Locating a required maximum zone-centre phonon frequency without LO shift among crystals that contain silicon

Task: search 14 crystals that contain silicon for a maximum zone-centre phonon frequency without LO shift of 394 cm⁻¹ within 20 cm⁻¹, running SevenNet-0 in SevenNet 0.13.0 for one candidate at a time. Start from mean nearest-neighbour distance, known for each candidate from earlier calculations.

| candidate | mean nearest-neighbour distance (Å) |
|---|---|
| Nb2SiC (R-3m) | 2.34 |
| MgZnSi2O6 (R3) | 1.83 |
| CaCuSi (P-62m) | 2.71 |
| LaTaSiGeO8 (I-4m2) | 1.80 |
| Ce2SiSnO8 (I-4m2) | 1.89 |
| Ti2Pt2SiGe (Pmn2_1) | 2.53 |
| Ni2IrRuSi4 (Pm) | 2.36 |
| Co3NiSiSn (P3m1) | 2.37 |
| YTaSiGeO8 (I-4m2) | 1.79 |
| BaAuSi2Ge (I4mm) | 2.73 |
| Ru8SiGe3 (P-6m2) | 2.51 |
| Ni3Si5Bi (P3m1) | 2.36 |
| TaSi2 (Fddd) | 2.60 |
| WSiGe (Cm) | 2.63 |

Guide: in earlier results for crystals that contain silicon, the maximum zone-centre phonon frequency without LO shift is mostly lower where the mean nearest-neighbour distance is larger. Calculating Ru8SiGe3 first yields a maximum zone-centre phonon frequency without LO shift of 307 cm⁻¹. Too low, so the next pick has a smaller mean nearest-neighbour distance: Co3NiSiSn, 2.37 Å, giving 295 cm⁻¹. Co3NiSiSn goes the wrong way, contrary to the rule of thumb. So mean nearest-neighbour distance is not the whole story. We go on. Since the value is too low, Ni2IrRuSi4 follows, its mean nearest-neighbour distance being smaller at 2.36 Å. It yields 382 cm⁻¹. The search ends here: this crystal is the one sought, after three runs.